The target is a mean nearest-neighbour distance of 2.826 Å for LaY3P4 (I4/mmm), within 0.002 Å. To find the thickness of a film with (100) faces that gives it, runs with PBE in VASP were made. For this search, the permitted settings are 5.8, 8.7, 11.6 and 14.4 Å and no others.

Starting at 5.8 Å, the calculation yields 2.779 Å. A value that is too low, from a first run at an extreme setting, leaves settings on one side only. Next in line was 8.7 Å, which gave 2.815 Å. Since the last step did not go far enough, 11.6 Å is tried next, giving 2.816 Å. Still short of the target after a step in the right direction, the search moves on to 14.4 Å, which gives 2.827 Å. Since the result falls within the tolerance of the target, the search ends.